**Finding the right pressure for a chosen lattice parameter c in AlGaO3 (R3c)**

At which pressure does the lattice parameter c of AlGaO3 (R3c) reach 13.18 Å, within 0.01 Å? Calculations with MACE-MPA-0 in MACE can answer this. Runs were possible at a fixed set of settings only. These were 0, 2.5, 5 and 10 GPa.

At 0 GPa, the calculation gives 13.30 Å. The current value is too high. Here the physics helps, since pressure usually shortens the lattice parameters. The next setting is therefore 2.5 GPa. It gives 13.24 Å. A straight line through the last two runs hits the target at about 5.0 GPa. The nearest available setting is 5 GPa. It gives 13.18 Å. That meets the target of 13.18 Å, so the search is over.